Among 12 crystals of two elements, one with a density of 5.9 g/cm³, to within 0.4 g/cm³, is sought. Each candidate is calculated in turn with PET-MAD-S 1.6 in UPET. The candidates and their known mean atomic masses are:

| candidate | structure | mean atomic mass (u) |
|---|---|---|
| CdAg | P-6m2 | 110.14 |
| ZrCu | Cm | 77.39 |
| TiW2 | CdI2 type | 138.52 |
| GaPb4 | I4/mmm | 179.70 |
| AlGa | Cmmm | 48.35 |
| LiAg | CsCl type | 57.41 |
| NbNi3 | Pmmn | 67.25 |
| CsH | CsCl type | 66.96 |
| GaSi11 | Cm | 31.55 |
| Ru2Pb3 | P-4c2 | 164.75 |
| HfSi | Pnma | 103.29 |
| TiGe2 | I4/mmm | 64.38 |

Earlier data on crystals of two elements show that the density is mostly higher where the mean atomic mass is higher. This holds for crystals of two elements and directs the search.

For CdAg, the first candidate, the density comes out as 9.6 g/cm³.

This is too high, so a crystal with a lower mean atomic mass is next: TiGe2, at 64.38 u. It gives 6.7 g/cm³.

The last two results, joined by a straight line, point to a mean atomic mass of about 51.76 u. AlGa, at 48.35 u, is the closest left and gives 4.9 g/cm³.

Linear estimation places the target at a mean atomic mass near 57.26 u. Among the candidates left, LiAg lies nearest, at 57.41 u, and its result is 6.1 g/cm³.

The search ends with this crystal, which meets the target of 5.9 g/cm³ after four runs.